**Share of O replaced by S as a control on the bulk modulus of WO3 (ReO3 type)**

Which share of O replaced by S gives WO3 (ReO3 type) a bulk modulus of 120.71 GPa, within 6.00 GPa, is the question here, and calculations with r2SCAN in VASP 6.6.1 settle it. Runs are available at 0, 33.3, 66.7, 83.3 and 100 % and at no other settings.

The first run, at 33.3 %, gives 185.06 GPa.

We need a second point to find the direction, as the result is too high. At 83.3 %, the calculation yields 117.13 GPa. The value now falls within the tolerance, which ends the search after two runs.